Screening crystals that contain zinc by band gap

Among 10 crystals that contain zinc, which has a band gap of 2.8 eV? We accept a deviation of 0.1 eV. The band gap comes from HSE06 calculations in VASP, one candidate at a time. The structures were relaxed beforehand with PBEsol.

As a guide, here is the known mean atomic mass of every candidate.

```
candidate     structure  mean atomic mass (u)
V2Zn2O7            C2/m                    31
ZnRh2O4          spinel                    48
Zn4CdS5             R3m                    53
ZnPb2Te3          P-3m1                   144
Zn2Pb6Te5Se3       Amm2                   141
ZnGeO3             C2/m                    37
ZnHgO2             P3m1                    74
ZnBeS2             P3m1                    35
ZnBe3Se4           P3m1                    51
MgZnO2           Pmc2_1                    30
```

Among crystals that contain zinc, those with a higher mean atomic mass mostly have a smaller band gap, according to earlier results. The search follows this.

The first calculation, for ZnBe3Se4, gives a band gap of 3.5 eV. The value is too high. Next comes ZnHgO2, whose mean atomic mass is higher, at 74 u. It gives 0.4 eV. The last two results, joined by a straight line, point to a mean atomic mass of about 56 u. Nearest among the remaining crystals is Zn4CdS5, with 53 u. Its result is 2.8 eV. This is the crystal we looked for.